Which of the crystals of three elements has the wanted mean nearest-neighbour distance

This record follows a search through 10 crystals of three elements for a mean nearest-neighbour distance of 2.04 Å, within 0.03 Å. Each candidate is calculated in turn with PET-OMAD-S, using UPET 0.3.1. Each candidate's mean atomic mass is known in advance and appears in the table below.

```
candidate	structure	mean atomic mass (u)
CuAg5Sn2	Pmm2	105
K2ICl	P4/mmm	60
In4SeS5	C2	70
YNbSi2	Pmc2_1	59
Ta4VC5	I4/mmm	83
Al2BAs3	Imm2	48
Si4SnC	P1	41
NbWMo6	Pmmm	107
YGa4N5	Immm	44
Ga4AsP3	I-42m	56
```

In earlier results for crystals of three elements, the mean nearest-neighbour distance was mostly larger when the mean atomic mass was higher. The next candidate is chosen with this in mind.

For the first candidate, YGa4N5, the mean nearest-neighbour distance comes out as 2.10 Å. The value is too high, which points to a lower mean atomic mass. The next choice, Si4SnC at 41 u, yields 2.03 Å. This crystal meets the target of 2.04 Å, and the search stops after two runs.